Here's the question: at which share of Ge replaced by Zr does the lattice parameter a of SiGe3O8 (P2/m) reach 4.472 Å, to within 0.020 Å? We answer it with r2SCAN calculations in VASP. Before guessing, remember that the setting can only be 0, 33.3, 66.7 and 100 %, because those are the runs we are able to do.

Starting with 66.7 %, the result is 4.615 Å.
That's too high, and from one run we can't tell which way to move, so the next run is at 100 %. It gives 4.678 Å.
We stepped away from the target there. On the other side, at 33.3 %, the result is 4.463 Å.
This one meets the target, since 33.3 % gives 4.463 Å, and we needed three runs to get there.